**A target maximum zone-centre phonon frequency without LO shift among crystals that contain potassium**

Below, 16 crystals that contain potassium are examined one at a time until one has a maximum zone-centre phonon frequency without LO shift within 70.0 cm⁻¹ of 663.9 cm⁻¹. Each maximum zone-centre phonon frequency without LO shift is calculated with SevenNet-l3i5 in SevenNet 0.13.0. The table below lists the volume per atom of each candidate, taken from earlier calculations.

```
candidate           volume per atom (Å³)
RbKZn2F6 (P4/mmm)                   14.4
KGdRu2O6 (P4/mmm)                   12.4
KLaTi2O6 (Fm-3m)                    12.2
KNaNbVO6 (Pmmm)                     12.1
RbKCd2F6 (Fm-3m)                    18.1
K3CrF7 (P4/mbm)                     16.6
KScAg4O4 (I-4m2)                    16.3
KLiTa2O6 (Cmmm)                     12.7
KAlRu2O6 (Imm2)                     11.3
KBe2BH2O3 (R32)                     12.3
K4HgP2 (R-3m)                       36.6
K2Na3F5 (R-3m)                      15.5
KAgH2O2 (Amm2)                      14.0
K5LiSe3 (P-62m)                     35.4
KLaHf2Se6 (P4/mmm)                  28.2
KCu7O4 (C2/m)                       14.8
```

The choice is guided by what earlier results show for crystals that contain potassium: where the volume per atom is larger, the maximum zone-centre phonon frequency without LO shift is mostly lower.

Starting with K5LiSe3, we obtain 384.7 cm⁻¹. Too low. Moving to a smaller volume per atom, the search takes KLaHf2Se6, at 28.2 Å³, which returns 266.6 cm⁻¹. The result for KLaHf2Se6 moved away from the target, against the rule of thumb, so the volume per atom is not all that counts. The search continues. Since the value falls short of the target, RbKCd2F6 was taken next because of its smaller volume per atom of 18.1 Å³. The result is 475.9 cm⁻¹. Since the value falls short of the target, KScAg4O4 was taken next because of its smaller volume per atom of 16.3 Å³. The result is 589.6 cm⁻¹. A straight line through the two latest results meets the target at a volume per atom of about 15.1 Å³, so the next candidate is KCu7O4, at 14.8 Å³. It yields 613.6 cm⁻¹. This crystal is the one the search was for. It took five runs to find it.